A target minimum direct gap for Mo2Se3S (single layer) and the strain along a shortest lattice vector under uniaxial stress that yields it

At which strain along a shortest lattice vector under uniaxial stress does the minimum direct gap of Mo2Se3S (single layer) reach 1.34 eV, within 0.01 eV? We answer this with calculations using PBEsol in FLEUR. Before these calculations, all structures were relaxed with PBE. The calculations can be done only at 0, +1, +2 and +4 %.

The first run is at 0 %. It gives 1.49 eV. The first run sits at one end of the available settings. Its value is too high. Settings on one side remain to be tried. Next comes +1 %, with a result of 1.46 eV.

A linear estimate from the last two runs points to about +5.0 %. We take the nearest setting, +4 %. The result is 1.34 eV. This value is close enough to the target. No further runs are needed.